**Adjustment of the thickness of a film with (110) faces for a chosen minimum direct gap of MgSiN2 (I-42d)**

To find the thickness of a film with (110) faces that gives MgSiN2 (I-42d) a minimum direct gap of 2.95 eV within 0.03 eV, I ran a series of PBEsol calculations with GPAW 26.7.0. Only a fixed set of settings could be run, namely 4.9, 8.1, 11.4 and 14.7 Å.

The first run, at 4.9 Å, gave 2.27 eV.

At the extreme setting used first, the result came out too low. This left settings on one side only, and the following run, at 8.1 Å, gave 2.69 eV.

The direction was correct, the distance not. At 11.4 Å, further along, the result was 2.87 eV.

The last step went the right way but not far enough, so I continued to 14.7 Å, which gave 2.95 eV.

This falls within the tolerance, and the search was complete.